The task is to find the share of Ru replaced by Ir at which RuO2 (rutile) has a bulk modulus of 292.8 GPa, to within 0.7 GPa. Each run uses r2SCAN in the unnamed plane-wave code. Runs can only be done at 0, 25, 50, 75 and 100 %. Nothing in between is available.

At 100 %, the first calculation yields 299.3 GPa. With the first run at an extreme setting giving too high a value, there was only one way to go, and 75 % was run next, giving 296.2 GPa.

A straight line through the last two runs reaches the target at about 48 %. The nearest available setting is 50 %, which gives 292.9 GPa. That is close enough to the target of 292.8 GPa, so the search stops here after three runs.

Below, the runs discussed above are listed in the sequence in which they were performed.

| share replaced (%) | bulk modulus (GPa) |
|---|---|
| 100 | 299.3 |
| 75 | 296.2 |
| 50 | 292.9 |